Mean nearest-neighbour distance of LiAlO2 (R-3m) tuned by biaxial strain in the (0001) plane

Calculations with SevenNet-l3i5 in SevenNet were used to find the biaxial strain in the (0001) plane that brought the mean nearest-neighbour distance of LiAlO2 (R-3m) to 1.953 Å, within 0.003 Å. We could run the calculations at -2.4, -1.2, 0, +1.2 and +2.4 %, and at no other settings.

The first run, at 0 %, gave 1.980 Å.

The value so far was too high. Since stretching a crystal usually moves its atoms apart, the next run used -2.4 %, on the side this pointed to, and gave 1.954 Å. This result was close enough to the target of 1.953 Å, within the tolerance, and the search was finished.